### Setting the lattice parameter a of MgZnGeSnO6 (R3) by adjustment of the pressure

To find the pressure that brings the lattice parameter a of MgZnGeSnO6 (R3) to 5.1261 Å within 0.0020 Å, a series of MACE-MPA-0+D3(BJ) calculations was run in MACE. Calculations are, however, available only at 0, 2, 4 and 6 GPa, so the answer must be drawn from these settings alone.

The calculation at 0 GPa returns 5.1756 Å. 2 GPa is the setting taken next. The reasoning is straightforward: the value is at present too high, and pressure usually shortens the lattice parameters. At 2 GPa the calculation gives 5.1581 Å. A straight line through the last two runs reaches the target at about 5.7 GPa. The nearest available setting is 6 GPa, which gives 5.1261 Å. With the target met to within the tolerance, nothing further is required.